Here is the question. At which biaxial strain in the (0001) plane does the density of states near the Fermi level of Zr4Ge3Sn (P3m1) reach 0.68 states/eV per atom, within 0.01 states/eV per atom? We answer it with PBEsol calculations in GPAW 26.7.0. The catch is that runs exist for -1.2, 0, +1.2 and +2.4 % and for nothing in between.

The search begins at +2.4 %, which gives 0.72 states/eV per atom.
With the extreme setting yielding an excessive value in the first run, the remaining candidates all lie on a single side. The subsequent calculation at +1.2 % returns 0.68 states/eV per atom.
That result falls inside the tolerance. The search ends here, with two runs in total.